The question is at which strain along the line at right angles to a shortest lattice vector under uniaxial stress the minimum direct gap of WMoS4 (single layer) reaches 1.67 eV, within 0.01 eV. I answered it with GFN1-xTB calculations in tblite. The choice is limited to 0, +1.5, +3 and +4.5 %, so any answer has to be one of those.

The first run, at 0 %, gives 1.76 eV. Too high on the first try, and that try was already at one end of the range. So the remaining candidates all lie on one side, and the next run uses +1.5 %, giving 1.67 eV. This is within tolerance. The answer is +1.5 %, giving 1.67 eV, found after two runs.